It was to be found at which biaxial strain in the (10-10) plane the maximum zone-centre phonon frequency without LO shift of SrMg2CO (P3m1) comes to 538 cm⁻¹, within 1 cm⁻¹. For this, calculations were run with SevenNet-0 in SevenNet. The settings at which runs are possible are limited to -2.4, -1.6, -0.8 and 0 %.

A value of 530 cm⁻¹ was obtained from the first run, at 0 %.
Since the first run already used an extreme setting and its value came out too low, the search could only continue in one direction. The next run was made at -0.8 %, which gave 538 cm⁻¹.
This agrees with the target of 538 cm⁻¹ within the tolerance. In total, two runs were made.